Of 12 crystals that contain lithium, one is sought whose minimum direct gap is 3.314 eV, within 0.200 eV. Runs use HSEsol in VASP, one candidate after another. The structures used here were relaxed in advance at the r2SCAN level.

Known in advance for every candidate is its mean atomic mass, given here.

```
candidate   structure  mean atomic mass (u)
NaLiTe2      P6_3/mmc                 71.28
Li2BiSbO4        Pmma                 51.08
RbLi2Sb       Heusler                 55.28
LiHfTiBiO6      F-43m                 53.83
LiPbBO4           I-4                 41.28
NaLi2Sb       Heusler                 39.66
LiGeBO4           I-4                 22.05
LiInO2           R-3m                 38.44
CsLi2Sb       Heusler                 67.14
NaLiS2       P6_3/mmc                 23.51
LiSiBO4           I-4                 15.69
LiInPb2O6       P-31m                 63.22
```

Among crystals that contain lithium, a higher mean atomic mass has mostly gone with a smaller minimum direct gap in earlier results. The search uses this as a guide, within crystals that contain lithium.

Starting with LiSiBO4, the result is 9.002 eV. Too high. The next candidate should have a higher mean atomic mass, so RbLi2Sb (55.28 u) is tried. It gives 2.077 eV. Joining the last two points with a straight line gives a mean atomic mass near 48.21 u. Li2BiSbO4, with 51.08 u, is nearest among the rest and gives 1.467 eV. Li2BiSbO4 does not follow the guide: its result is further off. Mean atomic mass alone does not decide the matter, and the search continues. Since the value is too low, LiInO2 is chosen for its lower mean atomic mass of 38.44 u. Its result is 3.280 eV. Having found the crystal that meets the target, the search stops after four runs.